In this exercise, the biaxial strain in the (11-20) plane is varied until the mean nearest-neighbour distance of GaInN2 (P3m1) lies within 0.0030 Å of 2.0168 Å. The mean nearest-neighbour distance is calculated with PBEsol in VASP 6.6.1. For this exercise, the available settings are limited to -3, -1.5, 0, +1.5 and +3 %.

The first run, at -1.5 %, gives 2.0009 Å.

So far the result is too low, and it is known that stretching a crystal usually moves its atoms apart. The search therefore continues with 0 % and obtains 2.0148 Å. So the answer is 0 %, where the value is 2.0148 Å. It took two runs to reach 2.0168 Å.